We want to know the pressure for which the lattice parameter b of Pb3SeS2 (Immm) comes to 5.76 Å within 0.01 Å. Calculations with PBEsol, carried out in VASP 6.6.1, will tell us. The set of possible settings is fixed: runs can be made at 0, 2, 4, 6 and 8 GPa, but not at any other value.

We begin with a run at 0 GPa, which gives 5.98 Å. Our current result is too high, and we know that pressure usually shortens the lattice parameters. This tells us which side of the range to search, and the next run, with 4 GPa, gives 5.85 Å. The linear estimate based on the last two runs is about 6.8 GPa. Since 6 GPa is the nearest setting we have, we run there and find 5.80 Å. If we draw a straight line through the two most recent results, it meets the target near 7.6 GPa. We therefore run at 8 GPa, the closest setting we can use, and get 5.76 Å. This meets the target of 5.76 Å within the tolerance, and the search is complete.